The aim is to find, among 10 single layers, one with an in-plane Young's modulus of 33.3 N/m, to within 1.0 N/m. The in-plane Young's modulus is calculated with r2SCAN in the unnamed plane-wave code, one candidate at a time.

Earlier calculations supply the mean nearest-neighbour distance for the candidates, tabulated here.

```
candidate,mean nearest-neighbour distance (Å)
ZrTiS6,2.29
ZrHf2S6,2.55
In2SeS,2.59
SnTeS,2.73
GaInTeS,2.58
SiSn3Se4S4,2.50
WSeS,2.45
GaInTeSe,2.61
Nb3SnS8,2.49
PtSe2,2.51
```

In single layers, as earlier results show, a lower in-plane Young's modulus mostly accompanies a larger mean nearest-neighbour distance. The search uses this as a guide.

A first calculation, for GaInTeS, gives 53.6 N/m. Too high, so the search moves to a larger mean nearest-neighbour distance and takes GaInTeSe, with 2.61 Å. The result is 53.7 N/m. Contrary to the rule of thumb, the result for GaInTeSe moves away from the target, so the mean nearest-neighbour distance is only a rough guide. The search continues. As the value is above the target, SnTeS is chosen next for its larger mean nearest-neighbour distance of 2.73 Å. It yields 33.8 N/m. Target met: SnTeS gives 33.8 N/m, after three runs in all.